Among 12 films that contain niobium, a crystal with an ionisation energy of 7.56 eV, within 0.10 eV, is sought. Calculations with PBEsol in the unnamed code are carried out for one candidate after another. Values of the mean nearest-neighbour distance from earlier calculations are given below for all candidates.

```
candidate,crystal structure,film,mean nearest-neighbour distance (Å)
NbBiO4(110),Cmc2_1,11.3 Å,1.98
NbVO5(010),Cm,5.5 Å,1.74
Nb2Cu3O8(010),P-1,4.8 Å,1.85
TaNbO5(010),P2_1/m,9.6 Å,1.88
MgNb2S4(100),Pnnm,5.7 Å,2.43
NbAlO4(100),P2_1,9.7 Å,1.86
NbGaO4(001),P2/c,12.4 Å,1.90
Li2NbBiO6(11-20),R-3,5.2 Å,1.94
Ba2YNbO6(110),Fm-3m,8.9 Å,2.14
MgTaNbO6(101),P-42_1m,8.4 Å,1.90
Nb2Te3(010),C2/m,3.6 Å,2.66
GdNbO4(001),I4_1/a,11.0 Å,1.94
```

In the earlier results for films that contain niobium, the ionisation energy was mostly lower for crystals whose mean nearest-neighbour distance is larger. This trend guided the order in which candidates were examined.

First, TaNbO5(010) is calculated, giving an ionisation energy of 6.19 eV. With the result too low, Nb2Cu3O8(010) is taken next, as its mean nearest-neighbour distance of 1.85 Å is smaller. It gives 7.75 eV. Since the value is too high, a candidate with a larger mean nearest-neighbour distance is chosen. NbAlO4(100) (1.86 Å) gives 7.51 eV. The target 7.56 eV is thereby met, so this crystal was taken as the one looked for.